Calculations with PBEsol in Quantum ESPRESSO are used to find at which biaxial strain in the (0001) plane the band gap of GaBPN (P3m1) comes to 0.33 eV, within 0.01 eV. The choice of setting is limited to 0, +1.2, +2.4 and +3.6 %.

First run: +3.6 %, giving 0.24 eV.

The first run was at an end of the available range, and the result came out too low. This leaves settings on one side only. The next choice is +2.4 %, which gives 0.33 eV. This lies within the tolerance. The search stops here, after two runs.